### Search over biaxial strain in the (110) plane for a target volume per atom of Y2O3 (P-42_1c)

For Y2O3 (P-42_1c), I searched for the biaxial strain in the (110) plane that brings the volume per atom to 18.363 Å³ ± 0.030 Å³. All runs used r2SCAN in VASP. My runs are restricted to a fixed set of settings, namely 0, +0.8, +1.6 and +2.4 %.

The first run, at 0 %, gave 17.818 Å³. The value so far is too low. Since stretching a crystal usually gives it more volume, I moved to +1.6 %, which gave 18.180 Å³. From a straight line through the last two runs I expected the target near +2.41 %. The run at +2.4 %, the nearest setting, gave 18.351 Å³. The result lies within the tolerance of the target, so no further runs are needed.

I summarize the runs in the table that follows, keeping the order in which they were run.

```json
[
  {"strain (%)": 0, "volume per atom (Å³)": 17.818},
  {"strain (%)": 1.6, "volume per atom (Å³)": 18.180},
  {"strain (%)": 2.4, "volume per atom (Å³)": 18.351}
]
```